## Searching point defects in crystals that contain nitrogen for a given change in volume per atom

The question addressed here is which of 9 point defects in crystals that contain nitrogen reaches a change in volume per atom of 4.05 %, allowing a deviation of 0.20 %. Candidates were calculated singly with PET-OMAD-S in UPET. Values of the distance to the site's neighbours from earlier calculations are available for all candidates and are shown in the table.

| candidate | crystal structure | defect | mean distance to neighbours (Å) |
|---|---|---|---|
| ZrMoN2 | P-6m2 | 11.1% Hf | 2.2510 |
| HfTi4N5 | R-3m | Ta-doped, cell of 40 atoms | 2.1852 |
| TaNb4N5 | P-6m2 | 5% C | 2.2137 |
| HfTi3N4 | Pmmm | 6.25% P | 2.3454 |
| HfTiN2 | P3m1 | Zr-doped, cell of 48 atoms | 2.2533 |
| HfN | rock salt | 12.5% Sn | 2.3658 |
| Zr2HfCN2 | P3m1 | V-doped, cell of 24 atoms | 2.2282 |
| TaNbN2 | P-6 | C-doped, cell of 36 atoms | 2.1410 |
| WMo3N4 | P-6m2 | O-doped, cell of 32 atoms | 2.2370 |

In earlier results for point defects in crystals that contain nitrogen, crystals with a larger distance to the site's neighbours have mostly shown a larger change in volume per atom. This observation is used to choose among the candidates.

1. A first calculation on ZrMoN2 with 11.1% Hf yields −0.16 %.
2. The next candidate is HfN with 12.5% Sn, selected for its larger distance to the site's neighbours of 2.3658 Å, since the previous value was too low. Its result is 4.17 %.

This is the crystal that was looked for, and the search concludes after two runs.